# Tuning the surface energy of AlAs (wurtzite): a search over thickness of a film with (11-20) faces

At which thickness of a film with (11-20) faces does the surface energy of AlAs (wurtzite) come to 0.658 J/m², within 0.004 J/m²? Calculations with PBEsol, run in GPAW, are used to find out. The settings open to calculation are limited to 4, 8, 12 and 16 Å.

A first run at 8 Å yields 0.728 J/m². This lies above the target. To establish the direction, a second run is carried out at 12 Å, which gives 0.737 J/m².

Reversing direction, the next run at 4 Å gives 0.656 J/m². This lies within the tolerance, so the search ends here.